We sought the biaxial strain in the (0001) plane at which the mean nearest-neighbour distance of Li2VBiO6 (R3) reaches 1.932 Å within 0.001 Å, using PBEsol calculations in VASP. Calculations are available only at the following settings: -1, 0, +1 and +2 %.

The first setting, 0 %, gives a value of 1.923 Å. Because stretching a crystal usually moves its atoms apart, a value that is too low indicates on which side the target lies. The next run was therefore made at +1 % and yielded 1.932 Å. This lies within the tolerance of the target value, and the search therefore stops here.